The task is to find, among 11 sheets that contain bromine, one with an energy above the bulk within 0.01 J/m² of 0.18 J/m². Each candidate requires a separate PBE+D3(BJ) calculation in GPAW. The table lists the mean nearest-neighbour distance of each candidate as obtained in earlier calculations.

```
candidate          form  mean nearest-neighbour distance (Å)
BiSbBr6        2 layers                                2.836
ZnGeBr6        3 layers                                2.525
TiPBr      single layer                                2.479
ScNbP2Br2      3 layers                                2.509
NbSeSBr2   single layer                                2.458
Ta3Br8     single layer                                2.630
VPBr           4 layers                                2.421
SbBr3      single layer                                2.829
Cd2AsBr        2 layers                                2.640
NiBr2      single layer                                2.535
Hf2As2IBr      2 layers                                2.705
```

The choice is guided by earlier results for sheets that contain bromine, in which a larger mean nearest-neighbour distance was mostly accompanied by a lower energy above the bulk.

The first candidate is NbSeSBr2, with an energy above the bulk of 0.30 J/m². The value is above the target, which calls for a larger mean nearest-neighbour distance. NiBr2, at 2.535 Å, gives 0.25 J/m². From a straight line through the two latest results, the mean nearest-neighbour distance sought is about 2.643 Å, so Cd2AsBr, whose mean nearest-neighbour distance of 2.640 Å is nearest among those remaining, is calculated next. It gives 0.29 J/m². The result for Cd2AsBr runs counter to the expected trend and moves away from the target, which shows that more than the mean nearest-neighbour distance is involved. Further candidates are calculated. Since the value lies above the target, Hf2As2IBr is chosen for its larger mean nearest-neighbour distance of 2.705 Å. It yields 0.34 J/m². For Hf2As2IBr the value departs from the target against the expected trend. Factors other than the mean nearest-neighbour distance evidently contribute, and the search proceeds. Since the value lies above the target, BiSbBr6 is chosen for its larger mean nearest-neighbour distance of 2.836 Å. It yields 0.18 J/m². With this result the crystal matches the target of 0.18 J/m² within the tolerance, and the search stops.